We want to find the thickness of a film with (100) faces at which K2PtH4 (I4/mmm) has a minimum direct gap of 2.40 eV, give or take 0.03 eV. The runs use LDA in SIESTA. Structural relaxation was done beforehand with PBEsol. Keep in mind that calculations can be run only at 5.7, 8.5, 11.4 and 14.2 Å, so the answer has to be one of these settings.

Our starting point is 5.7 Å, which gives 2.99 eV. Because the first run already sat at the end of the range and came out too high, every remaining setting lies on one side of it. We therefore continued with 8.5 Å and obtained 2.60 eV.

We need to go further in the same direction, and 11.4 Å gives 2.47 eV. Still short of the target, though the direction is right. A run at 14.2 Å gives 2.39 eV. This meets the target of 2.40 eV within the tolerance, so no further runs are needed.